**Finding the biaxial strain in the (001) plane that gives Mg2Zn5O7 (Cm) a chosen in-plane stress**

Here the in-plane stress of Mg2Zn5O7 (Cm) should come out at -2.432 GPa, within 0.500 GPa. The unknown is the biaxial strain in the (001) plane. We search for it with PBEsol runs in VASP. The available settings are -2.4, -1.2, +1.2 and +2.4 %. No others can be run.

To begin, we take +2.4 %. This yields 5.395 GPa.

The result so far is too high. Physics gives a guide here: more stretching needs more tensile stress. Following it, we choose +1.2 % and obtain 2.690 GPa.

From the last two runs, a linear estimate gives roughly -1.1 %. The closest setting we can use is -1.2 %. There the value is -2.635 GPa.

This is within the tolerance, so the search ends.